### Pressure and the lattice parameter a of ScAl2 (cubic Laves)

Search for the pressure that brings the lattice parameter a of ScAl2 (cubic Laves) to 7.592 Å, within 0.010 Å. The values are calculated with PBE in SIESTA. Only the following settings are available: 0, 3, 6 and 9 GPa.

Start at 3 GPa. Result: 7.513 Å.

Because pressure usually shortens the lattice parameters and the current value is too low, the next setting to try is 0 GPa. This yields 7.591 Å. This lies within the tolerance. The search ends.